Which of 10 crystals of space group Imma has an effective hole mass of 0.70 mₑ, within 0.03 mₑ, is determined by calculating the effective hole mass of one candidate at a time with PBEsol in VASP.

Values of minimum direct gap for the candidates, as obtained in earlier calculations, are collected below.

| candidate | minimum direct gap (eV) |
|---|---|
| SrTiO3 | 1.915 |
| Zr2SiN4 | 0.955 |
| BaZrSi2O7 | 2.118 |
| ScZnGaO4 | 2.695 |
| Si2GeN4 | 1.836 |
| Ge2SnN4 | 0.735 |
| SrZrO3 | 3.654 |
| PtSnS4 | 0.970 |
| SiGe2 | 0.330 |
| MgAlInO4 | 2.633 |

Earlier results for crystals of space group Imma show that those with a larger minimum direct gap mostly have a larger effective hole mass. This guides the choice of candidates.

1. SrTiO3 is calculated first. Its effective hole mass is 1.48 mₑ.
2. This is above the target, so a crystal with a smaller minimum direct gap is taken next: Ge2SnN4, with a minimum direct gap of 0.735 eV. It gives 0.70 mₑ.

The result agrees with the target of 0.70 mₑ within the tolerance, and this crystal is therefore the one that was sought.